## Dependence of the minimum direct gap of SiN2 (Pa-3) on thickness of a film with (001) faces

Calculations with HSEsol, performed in VASP, were used to establish at which thickness of a film with (001) faces the minimum direct gap of SiN2 (Pa-3) came to 4.660 eV within a tolerance of 0.020 eV. The atomic positions and cell shapes were taken from an earlier relaxation with HSE06. Runs were possible only at the following settings: 4.4, 6.7, 8.9 and 11.1 Å.

The first run, at 11.1 Å, gave 4.799 eV. Because the opening run sat at an extreme of the range and its result exceeded the target, the search continued from the one side left open. Setting 8.9 Å was tried next and yielded 4.783 eV.

The change was in the right direction but insufficient, so the setting was moved on to 6.7 Å, which gave 4.647 eV. The value was within the tolerance, so the search concluded after three runs.